The question is at which pressure the Fermi velocity of ZnPt (P4/mmm) reaches 10.937 ×10⁵ m/s, within 0.010 ×10⁵ m/s. Calculations with PBEsol+SOC in Elk 10.4.9 are used to answer it. Prior to these calculations, all structures had been relaxed using PBEsol. Calculations could be carried out only at the following settings: 0, 2.5, 5 and 7.5 GPa.

The series began at 0 GPa, with a result of 10.835 ×10⁵ m/s. Because the first run was made at the extreme setting and its result was too low, the search can proceed in one direction only. The run at 5 GPa followed and gave 11.027 ×10⁵ m/s.

A linear estimate from the last two results places the target near 2.7 GPa. The run at 2.5 GPa, the closest setting available, gave 10.935 ×10⁵ m/s. The target is thus met within the tolerance, and the search concludes.